The maximum zone-centre phonon frequency without LO shift across crystals that contain niobium and the crystal closest to a target

We are looking among 8 crystals that contain niobium for one with a maximum zone-centre phonon frequency without LO shift of 637.54 cm⁻¹, give or take 20.00 cm⁻¹. Each candidate is calculated separately with PBEsol in the unnamed plane-wave code.

Earlier calculations give the mean nearest-neighbour distance of each candidate. The table below lists them.

| candidate | mean nearest-neighbour distance (Å) |
|---|---|
| Ti2TaNbN4 (Cmmm) | 2.14 |
| Mg2Nb2O7 (C2/m) | 1.89 |
| TiTaNb2C4 (P3m1) | 2.10 |
| LuNbO4 (C2/m) | 1.96 |
| TaNbW2 (P2/m) | 2.77 |
| NbCu2Pt (P4/mmm) | 2.66 |
| TiNbRuMo (F-43m) | 2.70 |
| SrSc2NbO6 (R32) | 2.00 |

Among crystals that contain niobium, a larger mean nearest-neighbour distance has mostly gone with a lower maximum zone-centre phonon frequency without LO shift in earlier results. That guides which candidate we try.

For TiTaNb2C4, the first candidate, the maximum zone-centre phonon frequency without LO shift is 680.77 cm⁻¹.

Since that is too high, we choose Ti2TaNbN4, with a larger mean nearest-neighbour distance of 2.14 Å, and obtain 631.22 cm⁻¹.

That is close enough to 637.54 cm⁻¹. This crystal is the answer, and the search took two runs.